Tuning the density of states near the Fermi level of Ti (hcp): a search over thickness of a film with (10-10) faces

This entry records a search for the thickness of a film with (10-10) faces that brings the density of states near the Fermi level of Ti (hcp) to 1.62 states/eV per atom, with a tolerance of 0.03 states/eV per atom. Each run uses PBEsol in GPAW. The settings open to calculation are limited to 5, 10.1, 15.1 and 20.1 Å.

Starting at 20.1 Å, the result is 1.31 states/eV per atom.

A value below the target from the first run, taken at an end of the range, leaves only one direction open. Next in that direction is 15.1 Å, with a result of 1.42 states/eV per atom.

Continuing in the same direction, the next run at 10.1 Å gives 1.61 states/eV per atom.

This meets the target within the tolerance, so the search is complete after three runs.